Search among 9 crystals of space group P6_3/mmc that contain zinc for a volume per atom of 19.469 Å³, within 0.200 Å³. Each candidate is calculated separately with SevenNet-0, using SevenNet. The candidates, with their known mean atomic mass:

| candidate | mean atomic mass (u) |
|---|---|
| ScZn3 | 60 |
| Zn4GaInO7 | 43 |
| Zn2Ga2O5 | 39 |
| YZn2 | 73 |
| Sc2Zn2O5 | 33 |
| Zn2Al2O5 | 29 |
| ZrZn3 | 72 |
| MgZn2 | 52 |
| ScZn4InO7 | 41 |

Earlier results for crystals of space group P6_3/mmc that contain zinc show that those with a higher mean atomic mass mostly have a larger volume per atom. This guides the choice of the next candidate.

The first candidate is MgZn2. Its volume per atom comes out at 16.803 Å³. Too low, so a higher mean atomic mass is chosen: ZrZn3, at 72 u. Result: 16.523 Å³. For ZrZn3, the value moved away from the target. This shows that the mean atomic mass is not the only factor. We continue. Since the value is below the target, we move to a higher mean atomic mass and take YZn2, whose mean atomic mass is 73 u. The result is 19.420 Å³. The tolerance is met, and the search ends with this crystal.